The task: find the biaxial strain in the (110) plane at which GaN (rock salt) has a mean nearest-neighbour distance of 2.087 Å, give or take 0.002 Å. Each trial is an r2SCAN+rVV10 calculation run in the unnamed code. For this exercise, a calculation can be done at -1.5, -0.75, 0, +0.75 and +1.5 %, but not in between or beyond these values.

At -1.5 %, the first calculation gives 2.073 Å. With the result too low, we use a piece of physics: stretching a crystal usually moves its atoms apart. That puts the next setting at -0.75 %, and the calculation gives 2.088 Å. That is within the tolerance of the target, so no further runs are needed.